The question is at which biaxial strain in the (010) plane the strain normal to the plane of Si11Ge5 (Pm) equals -0.4 %, to within 0.1 %. It is answered by r2SCAN calculations carried out in GPAW. Runs are available only at the following settings: -2, -1, +1 and +2 %.

The first run is made at +2 % and gives -0.8 %. The current result is too low. It is known that a crystal that is stretched in a plane usually gets thinner across it. Accordingly, +1 % is chosen next. Result: -0.4 %. The result agrees with the target of -0.4 % within the tolerance. The search is complete after two runs.